# Matching a target bulk modulus within a set of crystals of four elements

Sought: which of 14 crystals of four elements has a bulk modulus of 147.42 GPa, within 5.00 GPa. The bulk modulus is calculated with PET-OMat-S in UPET 0.3.1, one candidate at a time. Known volume per atom of the candidates, from previous calculations:

```
candidate	structure	volume per atom (Å³)
HfTiV2Si4	Pm	14.616
Zn2AlAgS4	I-42m	20.905
NiPd3Si2Ge2	Pm	15.157
ZrHf2TiN4	P2/m	11.355
Al4Ga4SbN7	Cm	12.924
Mn3FeNi3Pt	P-4m2	12.279
Ga3InAsN3	Cm	15.469
Ti2ZnNiO6	R3	10.527
MgAl4CoO8	F-43m	9.757
Cr12CdHgGe2	Fm-3	12.942
LaCeCo2Si2	P4mm	19.368
Al4GaBN6	P3m1	10.080
CaFe4HgO8	R3m	12.532
Rb2GaTlCl6	P4/mmm	31.531
```

The choice was guided by earlier results for crystals of four elements: where the volume per atom is larger, the bulk modulus is mostly lower.

1. For Zn2AlAgS4, taken first, the bulk modulus is 66.99 GPa.
2. To bring the result up, Cr12CdHgGe2 is calculated next, with a smaller volume per atom of 12.942 Å³. It gives 190.27 GPa.
3. From a straight line through the two latest results, a volume per atom of about 15.710 Å³ is expected to meet the target. Ga3InAsN3, with 15.469 Å³, is nearest among the remaining ones. Result: 106.38 GPa.
4. The last two results, joined by a straight line, point to a volume per atom of about 14.233 Å³. Nearest among those left is HfTiV2Si4 (14.616 Å³), which gives 156.85 GPa.
5. Above target, so the next candidate has a larger volume per atom: NiPd3Si2Ge2 at 15.157 Å³, giving 132.46 GPa.

Between 14.616 Å³ and 15.157 Å³ is where the volume per atom of the wanted crystal is expected to lie, according to the results obtained and the rule followed. No untried candidate is found there, so the search is ended without a match. Of the crystals computed, HfTiV2Si4 came closest, at 156.85 GPa. In total, five runs were made.